At which pressure does Li2TaNbO6 (R3) have a minimum direct gap of 3.541 eV? We accept a deviation of 0.008 eV. The calculations use LDA in SIESTA 5.4.2. Pick the setting from this list: 0, 1.5, 3, 4.5 and 6 GPa. Other values cannot be run.

The search starts at 0 GPa, with a result of 3.440 eV. The first setting was at the edge of the range. Its result is too low. The remaining settings all lie on one side of it. Next comes 3 GPa, which gives 3.518 eV.

A linear estimate from the last two runs gives about 3.9 GPa. The nearest setting available is 4.5 GPa. There we get 3.558 eV. The target 3.541 eV lies between the results for 3 GPa and 4.5 GPa. These two settings are neighbours. Neither result is within the tolerance. The closest is 4.5 GPa, with 3.558 eV. A straight line between the two results reaches the target at about 3.9 GPa.